### Finding a wanted band gap among crystals that contain tin

We search 10 crystals that contain tin for a band gap of 0.5 eV, within 0.1 eV. Each candidate is calculated in turn with LDA in SIESTA. All structures had first been relaxed using PBE. For each candidate, the mean atomic mass is known in advance. The values are:

| candidate | mean atomic mass (u) |
|---|---|
| Sr2ZrSnO6 (P4/mmm) | 48.1 |
| SrCaSn2O6 (P4/mmm) | 46.1 |
| Zn3Pt3SnSb (Pmm2) | 127.7 |
| Zn3SnO4 (P3m1) | 47.4 |
| Ge6Sn3Te3Se4S2 (Cm) | 86.4 |
| Sr3ZrSn2O9 (P-3m1) | 49.0 |
| CoAgSnSb (Pmn2_1) | 101.8 |
| ZnSi2SnO7 (C2) | 32.0 |
| Ge5Sn3 (Amm2) | 89.9 |
| Cu6GeSn (Pmm2) | 71.6 |

The choice is guided by earlier results for crystals that contain tin. In these, the band gap is mostly smaller where the mean atomic mass is higher.

The search begins with SrCaSn2O6. The calculated band gap is 0.7 eV. Too high. Next is Sr3ZrSn2O9, whose mean atomic mass is higher at 49.0 u. The result is 2.5 eV. The result for Sr3ZrSn2O9 moved away from the target, against the rule of thumb. The mean atomic mass is not all that counts. The search continues. To bring the value down, a crystal with a higher mean atomic mass is chosen. This is Ge5Sn3 (89.9 u), which gives 0.0 eV. A linear estimate from the last two results gives a mean atomic mass of about 81.7 u. The closest remaining candidate is Ge6Sn3Te3Se4S2 (86.4 u), which gives 0.5 eV. This is the crystal sought. The search ends after four runs.